We want the biaxial strain in the (0001) plane that brings the volume per atom of PdTe2 (CdI2 type) to 24.28 Å³, to within 0.03 Å³. Calculations with PBEsol in the unnamed plane-wave code are used to find it. The available settings are 0, +1, +2 and +3 %. Calculations at any other setting cannot be requested.

At 0 %, the first calculation gives 23.91 Å³. The next run uses +1 %. It was chosen because the value so far is too low and because stretching a crystal usually gives it more volume. The result is 24.10 Å³. Fitting a straight line to the last two runs places the target at about +1.9 %. We take +2 %, the nearest available setting, which yields 24.28 Å³. This meets the target within the tolerance, and the search is complete after three runs.